The question addressed here is which biaxial strain in the (111) plane brings the volume per atom of Zn3BeTe4 (P-43m) to 26.115 Å³, to within 0.040 Å³, and it is answered by a series of PBEsol calculations with VASP. The setup permits computations at -0.75, 0, +0.75 and +1.5 %, and no further settings are included in the series.

At 0 %, the starting point of the search, the result is 26.401 Å³.

As the current result is too high and stretching a crystal usually gives it more volume, the search continues on the side this indicates, with -0.75 %. That run gives 26.122 Å³.

The target of 26.115 Å³ is thus met within the tolerance, which concludes the search.